At what biaxial strain in the (0001) plane does the density of GaInSbN (R3m) reach 6.15 g/cm³, within 0.01 g/cm³? Calculations with PBEsol in SIESTA answer this. The settings that can be computed are -1, 0, +1 and +2 %.

The search starts at 0 %. The result there is 6.06 g/cm³.

The last result was too low. The choice of the next setting follows from the fact that stretching a crystal usually lowers its density. That setting is -1 %. It yields 6.15 g/cm³.

That is within the allowed distance from 6.15 g/cm³. The search is complete.